### The pressure that gives NbVC2 (P-6m2) a chosen lattice parameter c

This entry records a search for the pressure at which NbVC2 (P-6m2) attains a lattice parameter c of 5.5252 Å to within 0.0030 Å, using PBE in Quantum ESPRESSO. Calculations for this entry are available only at 0, 5, 10 and 15 GPa.

The opening run is made at 10 GPa and comes out at 5.4784 Å. The value so far is too low, and since pressure usually shortens the lattice parameters, the next setting to try is 0 GPa, which gives 5.5259 Å. This result lies within the tolerance, and the search ends. Exactly 5.5252 Å would correspond, by interpolation between the runs, to about 0.15 GPa.